Problem: find the biaxial strain in the (10-10) plane for which the volume per atom of LiNbO3 (R3c) is 10.80 Å³, within 0.02 Å³. Method: calculations with PET-OMAD-S, carried out in UPET 0.3.1. Only the settings 0, +0.8, +1.6 and +2.4 % are available for the runs, so the answer has to be one of these.

The search begins with a run at 0 %, which gives 10.52 Å³. It is known that stretching a crystal usually gives it more volume. Since the value so far is too low, this points the search toward +1.6 %, and that setting gives 10.76 Å³. Since the last step helped but fell short, the next run goes further, to +2.4 %, and gives 10.88 Å³. The settings +1.6 % and +2.4 % are neighbours, and the target of 10.80 Å³ lies between their results, but neither result is within the tolerance. The closer of the two is +1.6 %, with 10.76 Å³. A straight line between the two results reaches the target at about +1.87 %.